We seek, among 14 crystals that contain indium, a crystal with an effective electron mass of 0.84 mₑ. A deviation of 0.03 mₑ is accepted. Each candidate is calculated separately with GLLB-SC, using GPAW 26.7.0. Each structure had first been relaxed with a different method, r2SCAN.

We begin with known results. Earlier calculations provide the band gap of each candidate, as listed below.

| candidate | band gap (eV) |
|---|---|
| Al5InN6 (P3m1) | 2.69 |
| Ga2InP3 (P3m1) | 1.81 |
| Al2GaInO6 (R3) | 5.70 |
| Sc3InO6 (Pm) | 5.33 |
| ScInO3 (P3m1) | 4.28 |
| Al2In2AsP3 (Amm2) | 2.44 |
| MgIn4HgS8 (F-43m) | 2.01 |
| Sr2VInO6 (Fm-3m) | 3.18 |
| YSc2InO6 (R3) | 6.53 |
| AlGaIn2N4 (Pm) | 1.57 |
| Li3InF6 (Fm-3m) | 9.67 |
| InAlSb2 (I-42d) | 1.21 |
| InS (Pnnm) | 2.46 |
| InAlSb2 (P3m1) | 0.90 |

Earlier results for crystals that contain indium show a pattern. Those with a larger band gap mostly have a larger effective electron mass. This guides the choice of candidates.

A first calculation, for Al5InN6, gives an effective electron mass of 0.44 mₑ. Too low. We move to a larger band gap and select ScInO3, with 4.28 eV. There the value is 0.41 mₑ. Against expectation, ScInO3 moved away from the target. The band gap is a useful guide, but not a complete one. We proceed. Result below target. Next candidate Sc3InO6, whose band gap of 5.33 eV is larger. It gives 0.57 mₑ. A linear estimate from the last two results points to a band gap near 7.10 eV. The closest candidate left is YSc2InO6, with 6.53 eV. Its value is 0.56 mₑ. This result for YSc2InO6 runs against the rule of thumb. Other factors besides the band gap play a part. The search proceeds. To bring the value up toward the target, Li3InF6 was taken next for its larger band gap of 9.67 eV. The result was 0.85 mₑ. The search is complete after five runs. This is the crystal sought.